**Which of the single layers has the wanted ionisation energy**

Aim: among 13 single layers, find one with an ionisation energy of 5.8 eV, within 0.2 eV. Candidates are calculated one by one with HSE06@PBE in GPAW 26.7.0. Before these calculations, each structure was relaxed using rev-vdW-DF2. Each candidate has a known band gap from earlier calculations. They are as follows.

| candidate | band gap (eV) |
|---|---|
| PtSnP2Se6 | 1.583 |
| PtS2 | 2.658 |
| Si3H | 1.510 |
| BP | 1.376 |
| Ge2Sb2S5 | 0.970 |
| GeBi2Te4 | 1.404 |
| As3H5O10 | 5.274 |
| SnPbBr4 | 3.060 |
| SnBiSbTe4 | 0.894 |
| Sn2BiSb3Te8 | 0.862 |
| LiHO | 5.598 |
| CdMoTeO6 | 4.613 |
| Pb3SO6 | 3.740 |

In earlier results for single layers, the ionisation energy was mostly higher where the band gap was larger. This rule, limited to single layers, informs the selection. The search starts with BP, whose ionisation energy comes out at 5.4 eV. Below the target, so the search moves to a larger band gap. PtSnP2Se6, with 1.583 eV, gives 5.9 eV. PtSnP2Se6 gives 5.9 eV, close enough to 5.8 eV, after two runs in all.